In this part I wanted to find out at which biaxial strain in the (001) plane the strain normal to the plane of GeSnS2 (Cm) reaches -1.3 %, within 0.1 %. To answer this I ran calculations with LDA in CP2K 2026.2. The settings available to me were -1.5, -0.75, +0.75 and +1.5 %, and no others.

I started at +0.75 % and got -0.7 %.

Because a crystal that is stretched in a plane usually gets thinner across it, and my value was too high, I tried +1.5 % next and obtained -1.3 %. So the answer is +1.5 %, where the value is -1.3 %. This took two runs.